Which of 14 crystals that contain phosphorus has a heat capacity at 300 K of 23.3 J/(K·mol of atoms), within 0.1 J/(K·mol of atoms)? To find out, we calculate the heat capacity at 300 K with PET-OMAD-S in UPET 0.3.1 for one candidate after another. Each candidate's mean atomic mass is known in advance and appears in the table below.

| candidate | mean atomic mass (u) |
|---|---|
| AlInP2 (P3m1) | 50.94 |
| LiNi2P2 (I4/mmm) | 37.25 |
| In2AsP (P3m1) | 83.88 |
| GaIn3P4 (P-4m2) | 67.26 |
| Al2InP3 (Imm2) | 43.62 |
| AlIn3P4 (P-43m) | 61.92 |
| Al2GaAs2P (P3m1) | 50.75 |
| Al3P2N (P3m1) | 26.15 |
| Ga3SbAsP (Cm) | 72.80 |
| GaP (P4_2/mnm) | 50.35 |
| Li2Zn2AsP (P-4m2) | 41.76 |
| Y4P3S (Pm-3m) | 60.08 |
| AlIn2P3 (I-4m2) | 58.26 |
| Ga2BP3 (P3m1) | 40.53 |

For crystals that contain phosphorus, earlier results suggest that a higher mean atomic mass usually comes with a higher heat capacity at 300 K, and the search follows this.

First we calculate GaIn3P4, which gives 22.6 J/(K·mol of atoms). Too low. Moving to a higher mean atomic mass, the search takes In2AsP, at 83.88 u, which returns 23.3 J/(K·mol of atoms). So this is the crystal that was looked for, and no further candidates need to be checked.